Among 12 crystals with the rock-salt structure, I look for one with a shear modulus of 37.8 GPa, allowing 7.0 GPa either way. Each candidate is calculated separately with AM05 in SIESTA.

I start from the mean nearest-neighbour distance of each candidate, known from earlier calculations:

```
candidate,mean nearest-neighbour distance (Å)
PbO,2.611
YAs,2.880
ScN,2.237
MoC,2.166
KCl,3.182
SrO,2.575
YSb,3.062
VN,2.042
LiH,2.011
ZrC,2.334
KH,2.848
NaH,2.423
```

Earlier results for crystals with the rock-salt structure show that those with a larger mean nearest-neighbour distance mostly have a lower shear modulus. I use this to guide my choice.

1. First I calculate KH, which gives 10.2 GPa.
2. The value falls short of the target, so I move to PbO, whose mean nearest-neighbour distance of 2.611 Å is smaller. The calculation gives 40.5 GPa.

This is the crystal I was looking for, so the search ends here.